Target: density of ZnCd2SnO4 (Pm) equal to 6.739 g/cm³, tolerance 0.009 g/cm³. Variable: biaxial strain in the (001) plane. Method: r2SCAN+D3(BJ). Program: VASP. Runs are available only at the following settings: -2.4, -1.2, 0, +1.2 and +2.4 %.

First run: setting −2.4 %, result 6.791 g/cm³. As stretching a crystal usually lowers its density, a value that is too high indicates on which side to continue. The next run uses −1.2 % and yields 6.743 g/cm³. The tolerance is met. No further runs are made.